# Determination of the strain along [111] under uniaxial stress at which KTaO3 (cubic perovskite) attains a target volume per atom

Calculations with PBE in VASP were used to find the strain along [111] under uniaxial stress that brings the volume per atom of KTaO3 (cubic perovskite) to 12.904 Å³ within 0.010 Å³. The computed settings are restricted to -4.5, -3, -1.5 and 0 %.

The search starts at 0 %, with a result of 13.076 Å³. The result is too high. The side of the next step is fixed by the fact that stretching a crystal usually gives it more volume, and the run at -1.5 % gave 12.989 Å³.

The last two results, connected by a straight line, meet the target at about -3.0 %. At -3 %, the closest available setting, the result is 12.902 Å³. This value lies within the tolerance of the target, and the search stops here.